# Screening crystals of space group P4/mmm that contain carbon for a target density of states near the Fermi level

Calculations with PBE in FLEUR MaX-R8.1 were run on one candidate at a time to find which of 12 crystals of space group P4/mmm that contain carbon had a density of states near the Fermi level of 0.66 states/eV per atom, within 0.02 states/eV per atom. Values of mean atomic mass, available in advance for all candidates, are listed here.

\begin{tabular}{lr}
\hline
candidate & mean atomic mass (u) \\
\hline
TiCrC2 & 31.0 \\
HfTaC2 & 95.9 \\
HfNbC2 & 73.9 \\
V2BC & 31.2 \\
Mg2Mn6CN & 40.4 \\
NbVC2 & 42.0 \\
ZrTaC2 & 74.0 \\
TaWC2 & 97.2 \\
TiTaC2 & 63.2 \\
NbSiCN & 36.8 \\
HfSiCN & 58.1 \\
TaCrC2 & 64.2 \\
\hline
\end{tabular}

Candidates were picked using a trend seen in earlier results for crystals of space group P4/mmm that contain carbon, where those with a higher mean atomic mass mostly showed a lower density of states near the Fermi level.

The search began with HfTaC2, whose density of states near the Fermi level came out as 0.27 states/eV per atom. To bring the value up toward the target, NbVC2 was taken next for its lower mean atomic mass of 42.0 u. The result was 0.53 states/eV per atom. Since the last result fell short of the target, V2BC was tried next, as its mean atomic mass of 31.2 u was lower. It gave 0.46 states/eV per atom. Against the rule of thumb, the value for V2BC lay further from the target, so mean atomic mass was not all that counted. More candidates followed. Being too low, the value called for a crystal with a lower mean atomic mass. TiCrC2, at 31.0 u, was chosen and gave 0.67 states/eV per atom. This crystal met the tolerance, and the search ended with it. In total, four runs were made.